## Adjusting the biaxial strain in the (110) plane to set the maximum zone-centre phonon frequency without LO shift of BaF2 (fluorite)

Let us ask at what biaxial strain in the (110) plane the maximum zone-centre phonon frequency without LO shift of BaF2 (fluorite) equals 253.9 cm⁻¹, allowing a tolerance of 1.0 cm⁻¹. The answer comes from calculations with MACE-MPA-0, made in MACE 0.3.16. For this question the available settings are -3, -2, -1 and 0 %, and the answer must be drawn from among them.

We begin at 0 % and obtain 241.8 cm⁻¹. Because the opening run used a setting at the end of the range and fell short, every remaining candidate lies on a single side of it. We take -2 % next and obtain 253.8 cm⁻¹. That is within the tolerance, and the search stops here.